Goal: find the strain along [111] under uniaxial stress at which the volume per atom of FeCo (CsCl type) reaches 11.21 Å³, within 0.01 Å³. We run PBEsol calculations in GPAW. The setup allows runs at 0, +1, +2 and +3 % and at no other settings.

First run at 0 %: 11.09 Å³. So far the value is too low, and stretching a crystal usually gives it more volume. This points to +1 % as the next setting. It gives 11.15 Å³.

A straight line through the last two runs reaches the target at about +2.0 %. The nearest available setting is +2 %, and it gives 11.22 Å³. The value is close enough to 11.21 Å³, so the search closes after three runs.

All runs so far appear here in order:

| strain (%) | volume per atom (Å³) |
|---|---|
| 0 | 11.09 |
| 1 | 11.15 |
| 2 | 11.22 |